The lattice parameter c of Co (hcp) was to be brought to 4.029 Å, within 0.001 Å, by choice of the share of Co replaced by Zn. The runs used SevenNet-l3i5 in SevenNet. Only the settings 0, 2.78, 4.17 and 6.25 % were available for the runs.

The first run, at 2.78 %, gave 4.010 Å.

The value was too low. With only one run, the direction was unknown, so a second run followed at 4.17 %, giving 4.014 Å.

The last step had gone the right way but not far enough, so the next run was made further on, at 6.25 %. It gave 4.029 Å.

This was within the tolerance, and the search ended after three runs.